Finding a crystal with a set ionisation energy among films that contain sulfur

Among 11 films that contain sulfur, one with an ionisation energy of 6.332 eV is sought. The tolerance is 0.080 eV. Candidates are calculated one after another with PBE in the unnamed plane-wave code.

Earlier calculations give the mean nearest-neighbour distance for every candidate. They are listed below.

| candidate | crystal structure | film | mean nearest-neighbour distance (Å) |
|---|---|---|---|
| Pb4SeS3(11-20) | R-3m | 8.6 Å | 2.774 |
| MgZnSeS(11-20) | P3m1 | 12.1 Å | 2.400 |
| Pb6Te2SeS3(110) | P2/m | 3.8 Å | 2.767 |
| Li3PSe2S2(100) | P-42_1m | 12.3 Å | 2.266 |
| Zn3CdSe2S2(11-20) | P3m1 | 8.0 Å | 2.382 |
| CdHgS2(11-20) | R3m | 4.2 Å | 2.481 |
| Ge2SnTe2S(010) | Cm | 6.3 Å | 2.630 |
| PbS(001) | rock salt | 15.1 Å | 2.860 |
| MgZn4S5(11-20) | R3m | 5.8 Å | 2.306 |
| SnS2(110) | I-42d | 13.0 Å | 2.385 |
| Cd5SeS4(11-20) | R3m | 6.3 Å | 2.520 |

The choice of candidates is guided by earlier results. For films that contain sulfur, those with a larger mean nearest-neighbour distance mostly have a lower ionisation energy.

Pb4SeS3(11-20) is calculated first. It gives 4.674 eV. The target is higher than this. A smaller mean nearest-neighbour distance is needed. SnS2(110), with 2.385 Å, yields 6.574 eV. The straight line through the last two results points to a mean nearest-neighbour distance of about 2.435 Å. The next candidate is MgZnSeS(11-20), at 2.400 Å. Its value is 6.033 eV. This search found no crystal that meets the target of 6.332 eV. After three runs, the expected mean nearest-neighbour distance lies between 2.385 Å and 2.400 Å. None of the candidates not yet tried has a value there. The closest result came from SnS2(110), at 6.574 eV.